The task is to find the strain along [0001] under uniaxial stress at which the uniaxial stress of In3NiPd (P3m1) reaches −2.7 GPa, within 0.2 GPa, using PET-OMAD-S calculations in UPET 0.3.1. Runs are possible at -1.5, -0.75, +0.75 and +1.5 % only, so the answer has to be one of these settings.

At +1.5 %, the first run yields 2.2 GPa.

So far the result is too high, and because more stretching needs more tensile stress, the search moves to −0.75 %. There the calculation gives −1.3 GPa.

According to a straight line through the two latest runs, the target should be met near −1.65 %. The nearest setting, −1.5 %, gives −2.7 GPa.

This is within the tolerance, and the search ends after three runs.